Finding a crystal with a target longitudinal speed of sound among crystals that contain nitrogen

This search asks which of 12 crystals that contain nitrogen reaches a longitudinal speed of sound of 6.49 km/s, with a tolerance of 0.10 km/s. The calculations use PBE in VASP and treat the candidates one by one.

To guide the search, we use the mean atomic mass, which is already known for every candidate and is listed in the following table.

```
candidate	mean atomic mass (u)
Sc3GaN4 (P-43m)	33
Al3P2N (P3m1)	26
GaBPN (P3m1)	31
Sc4AlN5 (R-3m)	28
BaCNClO (P2_1/m)	43
ZrIn3N4 (Pm-3m)	61
Sc2AlGaN4 (P2/m)	30
YAl2InN4 (P3m1)	39
ScAlIn2N4 (P2/m)	45
Sc2PN (P4/mmm)	34
GaN (wurtzite)	42
YAl3N4 (Cmmm)	28
```

For crystals that contain nitrogen, earlier results suggest that a higher mean atomic mass usually goes together with a lower longitudinal speed of sound. This gives us a useful hint about which candidate to try next.

We begin with GaBPN, whose longitudinal speed of sound comes out as 8.47 km/s. This is too high, so we next try a crystal with a higher mean atomic mass: BaCNClO, whose mean atomic mass is 43 u. It gives 3.71 km/s. From a linear estimate based on the last two results, the target lies at a mean atomic mass of about 36 u. Among those left, Sc2PN is nearest (34 u) and gives 8.19 km/s. A linear estimate from the last two results gives a mean atomic mass of about 37 u. The closest remaining candidate is YAl2InN4, at 39 u. The result is 6.52 km/s. This crystal therefore meets the target of 6.49 km/s within the tolerance, and the search stops after four runs.